Finding the share of Mg replaced by Zn at which Mg3Si2GeP6 (P31m) reaches a chosen lattice parameter c

The aim here is to find the share of Mg replaced by Zn at which the lattice parameter c of Mg3Si2GeP6 (P31m) reaches 6.3056 Å, within 0.0200 Å. This is done with calculations using r2SCAN in VASP 6.6.1. No settings other than 0, 33.3, 66.7 and 100 % can be used in the calculations.

The first run, at 66.7 %, gives 6.3563 Å. This is too high, and one run alone does not show which way to go, so a second run is made at 100 %. It gives 6.2647 Å. In the end, no setting meets the tolerance. The target of 6.3056 Å is bracketed by the neighbouring settings 66.7 % and 100 %, of which 100 % is closer, giving 6.2647 Å. If the result changes linearly between them, the target would be reached at about 85 %.